**Selecting by transverse speed of sound among crystals that contain copper**

Among 14 crystals that contain copper, I wanted to find one with a transverse speed of sound of 1.74 km/s, allowing 0.06 km/s. Rather than calculating all of them, I computed the transverse speed of sound with PET-OMat-S in UPET for one candidate after another.

The table below gives the mean atomic mass of every candidate, which was known before the search began.

```
candidate    structure  mean atomic mass (u)
Al2Cu2Pt           R3m                    75
Al4NiCu2Rh        Pmm2                    50
CoCuRu2           Pmm2                    81
Ti4Al4NiCu3         Pm                    46
CuSn         NiAs type                    91
Fe4NiCu2Pt        Amm2                    76
AlCu2Ag          P-6m2                    65
Al2CoCu            R3m                    44
MnInNiCu        P4/nmm                    73
Co2NiCu2Ru3       C222                    76
Al4CuRu         P4/mmm                    45
Mn2CoCuGeSn      P-6m2                    71
CoNiCu2           P4mm                    61
Ta2CoCu         P4/mmm                   121
```

Earlier results for crystals that contain copper show that those with a higher mean atomic mass mostly have a lower transverse speed of sound. I use this to guide the choice of the next candidate.

The first candidate is Ti4Al4NiCu3, with a transverse speed of sound of 3.69 km/s. The result is above the target. Moving to a higher mean atomic mass, I took Ta2CoCu, at 121 u, which gives 1.71 km/s. I stop here, since this crystal meets the target of 1.74 km/s.